Our goal is a crystal with an electron affinity of 1.98 eV, within 0.10 eV, among 12 single layers. With r2SCAN in VASP 6.6.1, we calculate one candidate at a time until we find one. The crystal structures used here had been relaxed beforehand with rev-vdW-DF2. From earlier calculations we know the band gap of each candidate, and these values are collected in the table that follows.

| candidate | band gap (eV) |
|---|---|
| B3P2N | 1.19 |
| PbSb2Te4 | 1.03 |
| PbSeO3 | 4.18 |
| WS2 | 2.01 |
| PtSnP2Se6 | 1.11 |
| SnO | 2.87 |
| GeS | 1.93 |
| CrPS4 | 1.29 |
| PbBr2 | 3.28 |
| CrBr3 | 2.17 |
| SnPbO2 | 2.97 |
| PbO | 3.12 |

Since earlier results for single layers show that those with a larger band gap mostly have a smaller electron affinity, we let the band gap guide our choice.

We start with CrPS4, whose electron affinity comes out as 4.82 eV. Since we are above the target, the next candidate should have a larger band gap. We choose PbSeO3, whose band gap is 4.18 eV, and get 2.03 eV. This matches the target of 1.98 eV, so the search stops after two runs.